To identify which of 9 crystals that contain nitrogen reaches a minimum direct gap of 1.678 eV, within 0.070 eV, the candidates are calculated in turn with PBE0 in VASP. Prior to these calculations, the structures had been relaxed with PBE.

The mean atomic mass of each candidate is already known and is listed below.

\begin{tabular}{lrr}
\hline
candidate & structure & mean atomic mass (u) \\
\hline
Al5BN6 & R32 & 19.1 \\
AlIn2N3 & P-3m1 & 49.8 \\
Ca3SbN & Pm-3m & 51.2 \\
Ba3SbN & Pm-3m & 109.6 \\
YScAl2N4 & Pmm2 & 30.5 \\
Y3Sc4GaN8 & Pm & 39.3 \\
Sr3SbN & Pm-3m & 79.7 \\
ScN & P6\_3/mmc & 29.5 \\
La3Si2N3O4 & Immm & 48.2 \\
\hline
\end{tabular}

The choice is guided by earlier results for crystals that contain nitrogen, in which those with a higher mean atomic mass mostly have a smaller minimum direct gap.

1. The search starts with La3Si2N3O4, giving 3.333 eV.
2. Too high a value is obtained, so the search moves to a higher mean atomic mass. For Ba3SbN, with 109.6 u, the result is 1.281 eV.
3. The result falls short of the target, and a candidate with a lower mean atomic mass is therefore chosen, namely Sr3SbN (79.7 u). It yields 1.699 eV.

With this result, the search is concluded. This crystal meets the target.